This section identifies which of 10 crystals that contain gallium has a band gap of 1.991 eV, within 0.200 eV. We calculated candidates one by one with HSEsol in VASP 6.6.1. The crystal structures had been relaxed beforehand with PBEsol. The known mean atomic mass of every candidate is listed below.

| candidate | structure | mean atomic mass (u) |
|---|---|---|
| GaInS2 | Pmn2_1 | 62.17 |
| Ga3InO6 | R3 | 42.00 |
| GaInSb2 | P3m1 | 107.02 |
| YSc2Ga3N6 | P3m1 | 39.34 |
| ScAlGa2O6 | R3 | 30.74 |
| Sc2GaInO6 | P-6m2 | 37.04 |
| Al6Ga4In2As3P9 | P1 | 48.91 |
| Al2GaInN4 | Pm | 36.82 |
| AlGaO3 | R32 | 28.94 |
| LiGa2AgO4 | P3m1 | 39.78 |

For crystals that contain gallium, earlier results show that the band gap is mostly smaller where the mean atomic mass is higher. The search made use of this.

1. The first calculation, for AlGaO3, gives 5.857 eV.
2. The result exceeds the target. Al6Ga4In2As3P9, with its higher mean atomic mass of 48.91 u, gives 1.985 eV.

The result lies within the tolerance. This crystal is the one sought for a target of 1.991 eV, found after two runs.